A search over the strain along [110] under uniaxial stress for a given mean nearest-neighbour distance of Cu2Au (I4/mmm)

For Cu2Au (I4/mmm), the question was which strain along [110] under uniaxial stress would bring the mean nearest-neighbour distance to 2.5338 Å, within 0.0005 Å. Runs with EAM in LAMMPS were made to settle it. Calculations were limited to the settings -1, -0.5, 0, +0.5 and +1 %.

The search started with a run at 0 %, which gave 2.5398 Å. The result so far was too high. Since stretching a crystal usually moves its atoms apart, the next run used -1 %, which gave 2.5341 Å. The value was within the tolerance of the target, which ended the search.